So we have 8 films with (001) faces to pick from. Target electron affinity: 3.2 eV, tolerance 0.1 eV. Calculations are optB88-vdW in CP2K, one crystal at a time. First, the mean nearest-neighbour distance of each candidate. These come from earlier calculations.

| candidate | crystal structure | film | mean nearest-neighbour distance (Å) |
|---|---|---|---|
| Ge5Se2O8(001) | – | 9 Å, Se at the surface | 1.829 |
| PbSe(001) | rock salt | 15.5 Å | 3.011 |
| ZrTiO4(001) | P2_12_12 | 11.4 Å | 1.958 |
| KVSe2(001) | C2/c | 5.2 Å | 2.562 |
| TlBr(001) | rock salt | 16.9 Å | 3.285 |
| CsI3(001) | Pnma | 10.1 Å | 3.199 |
| Ge5S2O8(001) | – | 9 Å, S at the surface | 1.809 |
| ZnWO4(001) | P2/c | 9.9 Å | 1.838 |

We look at earlier results for films with (001) faces. Those with a larger mean nearest-neighbour distance mostly show a smaller electron affinity. So we choose with that in mind.

Start with Ge5Se2O8(001). It comes out at 5.3 eV.

Too high. So next we want a larger mean nearest-neighbour distance. That's PbSe(001), at 3.011 Å. It gives 3.9 eV.

That's above the target. We go for a larger mean nearest-neighbour distance: TlBr(001), with 3.285 Å. Result: 3.2 eV.

So this is the crystal we were looking for.